To find which of 12 films with (11-20) faces has an electron affinity of 3.278 eV within 0.080 eV, candidates are calculated singly with HSE06 in VASP 6.6.1. The crystal structures were relaxed beforehand with r2SCAN. The table lists the band gap of each candidate from earlier calculations.

| candidate | crystal structure | film | band gap (eV) |
|---|---|---|---|
| MgZnO2(11-20) | R3m | 8.1 Å | 3.56 |
| AlGa2Sb2As(11-20) | P3m1 | 6.4 Å | 0.75 |
| SnPb2Se3(11-20) | P-3m1 | 4.3 Å | 1.87 |
| AlP(11-20) | NiAs type | 7.2 Å | 0.31 |
| Pb2TeS(11-20) | R-3m | 8.7 Å | 1.71 |
| LaSeF(11-20) | P6_3/mmc | 8.4 Å | 3.01 |
| Cd2TeS(11-20) | R3m | 6.5 Å | 2.36 |
| Sn3TeSeS(11-20) | P3m1 | 4.2 Å | 1.66 |
| KBiS2(11-20) | R-3m | 10.4 Å | 1.80 |
| LaCuO2(11-20) | R-3m | 3.8 Å | 3.63 |
| Al3Ga2Sb5(11-20) | R3m | 4.3 Å | 1.93 |
| Zr2HfS6(11-20) | P-3m1 | 9.4 Å | 1.08 |

Among films with (11-20) faces, a larger band gap has mostly gone with a smaller electron affinity in earlier results. The search uses this to pick the next candidate.

1. For Sn3TeSeS(11-20), the first candidate, the electron affinity comes out as 3.437 eV.
2. This is too high, so a crystal with a larger band gap is next: KBiS2(11-20), at 1.80 eV. It gives 2.959 eV.
3. This is too low, so a crystal with a smaller band gap is next: Pb2TeS(11-20), at 1.71 eV. It gives 3.322 eV.

This crystal meets the target of 3.278 eV, so the search stops here.